We want to find the strain along [1-100] under uniaxial stress at which Cd2TeSe (P3m1) has a volume per atom of 31.14 Å³, to within 0.01 Å³. The calculations use PBEsol in Quantum ESPRESSO. Only the settings -3, -2, -1 and 0 % can actually be computed here.

A first run at −3 % comes out at 30.95 Å³. We are too low at the moment. Recall that stretching a crystal usually gives it more volume. Following that, we try −2 % next, which gives 31.04 Å³.

Drawing a straight line through the last two results, we expect the target at about −0.9 %. At −1 %, the nearest setting we can use, the result is 31.14 Å³. This lands close enough to 31.14 Å³, and we stop.